Using r2SCAN in GPAW, the biaxial strain in its plane was adjusted from run to run to bring the mean nearest-neighbour distance of Ga2TeSe (single layer) to 2.507 Å, within 0.001 Å. The available settings are limited to -0.5, 0, +0.5 and +1 %.

The first run, at 0 %, gives 2.504 Å.

The value so far is too low. Since stretching a crystal usually moves its atoms apart, the next run used +0.5 %, which gave 2.507 Å.

This meets the target within the tolerance, and the search finished after two runs.